For SrAlGeH (P3m1), the biaxial strain in the (0001) plane giving a band gap of 1.198 eV (within 0.010 eV) is determined by HSE06@PBE calculations in GPAW. The crystal structures were relaxed beforehand with PBEsol. Runs can be made at -1, 0, +1 and +2 % and at no other settings.

At 0 %, the first run yields 1.116 eV.

Since the value is too low and one point gives no direction, -1 % is tried next, giving 1.193 eV.

This lies within the tolerance, and the search is complete.